It is to be determined which of 9 crystals that contain titanium reaches a formation energy of −1.695 eV/atom, with a tolerance of 0.090 eV/atom. The calculations are run one candidate at a time in GPAW 26.7.0, with PBE. The mean nearest-neighbour distance of each candidate, known from earlier calculations, is listed in the table below.

```
candidate	structure	mean nearest-neighbour distance (Å)
Ba3Ti2SnO9	P4/mmm	2.184
Ba2TiSnO6	Pmm2	2.153
TiS	WC type	2.481
ZrTi3Si4	Pmm2	2.622
HfTi4N5	Immm	2.134
TiSi	Cmmm	2.642
Zr2TiSiO8	I-4	1.833
Ti2NCl	P-6m2	2.272
TiAl4W	Amm2	2.693
```

For crystals that contain titanium, earlier results indicate that the formation energy is mostly higher when the mean nearest-neighbour distance is larger. This trend was applied when selecting candidates. The first candidate is TiSi, for which −0.525 eV/atom is obtained. Since the value is too high, a smaller mean nearest-neighbour distance is looked for. Ti2NCl (2.272 Å) is chosen and gives −1.021 eV/atom. With the result above the target, HfTi4N5 is calculated next, as its mean nearest-neighbour distance of 2.134 Å is smaller. This yields −1.673 eV/atom. Since the result lies within the tolerance of the target, the search among the crystals is ended here, after three runs.